The goal here is to find, among 8 point defects in crystals that contain silicon, one with a change in volume per atom of 1.2 %, within 0.1 %. Candidates were calculated one after another with optPBE-vdW in VASP. For reference, here is the distance to the site's neighbours of every candidate, taken from previous calculations.

| candidate | crystal structure | defect | mean distance to neighbours (Å) |
|---|---|---|---|
| MgCu2SiS4 | Pmn2_1 | In-doped, cell of 32 atoms | 2.475 |
| Ir3Si | I4/mcm | 25% Ge | 2.581 |
| ZrCo2Si2 | I4/mmm | Na-doped, cell of 25 atoms | 3.003 |
| SiO2 | I-42d | 12.5% Fe | 1.788 |
| FeCo2Si | Heusler | Ge-doped, cell of 32 atoms | 2.479 |
| CaSiO3 | cubic perovskite | Bi-doped, cell of 40 atoms | 2.067 |
| Si3N4 | P31c | Mg-doped, cell of 28 atoms | 1.979 |
| PtSi | Pnma | Cd-doped, cell of 32 atoms | 2.801 |

Within point defects in crystals that contain silicon, the distance to the site's neighbours and the change in volume per atom have mostly moved in opposite directions in earlier results: a larger distance to the site's neighbours, a smaller change in volume per atom. That helps decide where to look.

A first calculation for Na-doped ZrCo2Si2 yields a change in volume per atom of 1.0 %.

Too low, so we looked for a smaller distance to the site's neighbours. The choice is Cd-doped PtSi, whose distance to the site's neighbours is 2.801 Å, and the result is 1.3 %.

So this is the crystal we were after, and no further candidates need checking.